### Screening of crystals of space group F222 for a chosen value of the minimum optical phonon frequency

This search targets a minimum optical phonon frequency of 130.44 cm⁻¹ (within 4.00 cm⁻¹) among 8 crystals of space group F222. I calculate candidates one by one with PET-OMAD-S in UPET.

The mean nearest-neighbour distance of each candidate is known from earlier calculations and is listed in the table below.

```
candidate,mean nearest-neighbour distance (Å)
ScNbGe4,2.68
Sr10Si3Ge3,3.08
ScTaCd2As2,2.78
TiNbSi4,2.54
ScNbSn4,2.92
TiVGe4,2.58
ZrTaSi4,2.60
HfTiSi4,2.58
```

Among crystals of space group F222, a larger mean nearest-neighbour distance has mostly gone with a lower minimum optical phonon frequency in earlier results, and I rely on this to choose among the candidates.

For the first candidate, ScTaCd2As2, the calculation gives 47.29 cm⁻¹. Too low. A crystal with a smaller mean nearest-neighbour distance comes next, namely TiNbSi4 at 2.54 Å, which gives 177.85 cm⁻¹. The last two results, joined by a straight line, place the target at a mean nearest-neighbour distance of roughly 2.63 Å. I take ZrTaSi4, whose mean nearest-neighbour distance of 2.60 Å is closest, and obtain 146.96 cm⁻¹. The result exceeds the target. I therefore choose ScNbGe4, whose mean nearest-neighbour distance is larger at 2.68 Å, and obtain 92.20 cm⁻¹. I conclude the search after four runs without finding the wanted crystal. The search rule, together with the computed values, places the required mean nearest-neighbour distance between 2.60 Å and 2.68 Å, and none of the candidates not yet tried lies there. Of all results, the value for ZrTaSi4, 146.96 cm⁻¹, came closest.